The aim was to find the shear strain between [1-100] and [11-20] at which the mean nearest-neighbour distance of Ti10CuSn6 (P-31m) reached 2.6303 Å, within 0.0008 Å. This was answered with PET-OMAD-S calculations in UPET. The set of settings was fixed in advance at 0, +1.5, +3 and +4.5 %, so runs could be made at these values only.

The search began at 0 %, which gave 2.6413 Å. With the first run already at the end of the available settings and its result too high, only one side was left to search. The run at +1.5 % followed and gave 2.6367 Å. The last two runs, joined by a straight line, met the target near +3.6 %. The next run used +3 %, as near as was available, and gave 2.6325 Å. The step had helped but fell short, and a run further on at +4.5 % gave 2.6285 Å. Results for +3 % and +4.5 %, neighbouring settings, fell on either side of 2.6303 Å, both outside the tolerance, so no setting was found. The result for +4.5 %, 2.6285 Å, was the closest. On a straight line between the two results the target would be reached at about +3.8 %.